At which share of Ba replaced by Pb does the lattice parameter a of BaTiO3 (R3m) reach 5.669 Å, within 0.004 Å? This section answers the question with PBE calculations in the unnamed plane-wave code. Calculations are available only at 0, 33.3, 66.7 and 100 %.

At 33.3 %, the starting point, the value is 5.696 Å.

The result lies above the target. To find out which way to move, a second run is made at 0 %, giving 5.727 Å.

A straight line through the last two runs reaches the target at about 62 %. The nearest available setting is 66.7 %, which gives 5.668 Å.

The run at 66.7 % gives 5.668 Å, which meets the target of 5.669 Å. The search took three runs.